# Finding the share of Al replaced by Ga that gives AlN (wurtzite) a chosen transverse speed of sound

For AlN (wurtzite), the question is at which share of Al replaced by Ga the transverse speed of sound reaches 6.1 km/s, within 0.1 km/s. Calculations with PBEsol in the unnamed plane-wave code answer it one run at a time. It helps to keep in mind that the calculations cover just 0, 33.3, 66.7, 83.3 and 100 %, and nothing beyond these settings.

Starting at 100 %, the calculation returns 4.2 km/s.

The first run already used a setting at one end of the available range, and its result came out too low. That leaves only settings on one side to try, so the next run uses 83.3 %. It gives 4.4 km/s.

The last step went the right way but not far enough, so the next run is at 33.3 %, further on. It gives 5.2 km/s.

The result has moved toward the target but has not reached it, so we continue to 0 % and get 6.1 km/s.

The target of 6.1 km/s has now been reached closely enough, and the search finishes after four runs.